Among 11 crystals of four elements, one with a band gap of 1.9 eV is sought. The tolerance is 0.1 eV. Calculations use RPBE in GPAW and cover one candidate per run. The crystal structures had been relaxed with LDA before these calculations. For each candidate, the mean atomic mass is already known. It is given below.

```
candidate    structure  mean atomic mass (u)
KLaTi2O6         Fm-3m                    37
ZrCo6Si4Ge2       P3m1                    54
HfTiOs2As2        Amm2                   126
MgZn2CdO4         Pmm2                    41
Al2In2As3N          Pm                    65
ZrTiGe2O6         P4mm                    38
K2SnAs2S6          P-3                    49
GaInAsN            R3m                    68
Ga3B3Sb5As          Cm                    77
GaIn7As2P6          Pm                    76
ZrTiSn2O6         P4mm                    47
```

Earlier results for crystals of four elements show a trend. Those with a higher mean atomic mass mostly have a smaller band gap. This guides the choice of candidates.

The first calculation is for ZrCo6Si4Ge2. The result is 0.0 eV.

The value lies below the target. So the next candidate should have a lower mean atomic mass. ZrTiGe2O6 is chosen, at 38 u. Its result is 1.5 eV.

The last result is too low. A crystal with a lower mean atomic mass is next. This is KLaTi2O6, with a mean atomic mass of 37 u. It gives 1.9 eV.

The tolerance is met. This crystal is the result of the search.